This search finds the thickness of a film with (010) faces for which MgSiN2 (Pna2_1) reaches an electron affinity of 2.60 eV, with a tolerance of 0.01 eV. Runs use PBEsol in VASP. Calculations can be set up at 6.5, 9.7, 12.9 and 16.2 Å and at no other settings.

The search begins at 16.2 Å, with a result of 2.48 eV.
The opening run at the end of the available range fell short of the target. With one side excluded, 9.7 Å is tried next. It gives 2.61 eV.
The target is met within the tolerance, which ends the search.